# A target density of states near the Fermi level among crystals of space group P6_3/mmc

Which of 10 crystals of space group P6_3/mmc has a density of states near the Fermi level of 0.327 states/eV per atom, within 0.030 states/eV per atom? We calculate the density of states near the Fermi level for one candidate at a time with PBE in CP2K 2026.2.

Earlier calculations provide the mean nearest-neighbour distance of every candidate. We collect them in the following table.

\begin{tabular}{lr}
\hline
candidate & mean nearest-neighbour distance (Å) \\
\hline
VMoN2 & 2.12 \\
La2Ge & 3.24 \\
Ga3Ge & 2.98 \\
LaSiGe & 2.78 \\
HfC & 2.20 \\
Ta3Sn & 2.86 \\
Hf2InC & 2.49 \\
Ti2GaC & 2.29 \\
CsInCl3 & 3.00 \\
Al3Ge & 2.87 \\
\hline
\end{tabular}

To choose the next candidate, we rely on a trend seen in earlier results for crystals of space group P6_3/mmc: a larger mean nearest-neighbour distance mostly comes with a higher density of states near the Fermi level.

The first candidate is Ta3Sn, and its density of states near the Fermi level comes out as 1.065 states/eV per atom. The result is above the target, so we pick a crystal with a smaller mean nearest-neighbour distance. HfC, at 2.20 Å, gives 0.080 states/eV per atom. The straight line through the last two results meets the target at a mean nearest-neighbour distance of about 2.37 Å, so Ti2GaC, with 2.29 Å, comes next. It gives 0.339 states/eV per atom. With this result inside the tolerance, the search has found its crystal after three runs.